The strain normal to the plane of TaVP2 (C2) should come to 0.42 %, within 0.04 %. Calculations in UPET with PET-OMAD-S show at which biaxial strain in the (001) plane this happens. Runs are possible only at -1, -0.5, +0.5 and +1 %.

A run at -0.5 % opens the search with 0.21 %.

Because a crystal that is stretched in a plane usually gets thinner across it, a value that is too low calls for a step toward -1 %. That run yields 0.42 %.

That is within the tolerance. The search ends after two runs.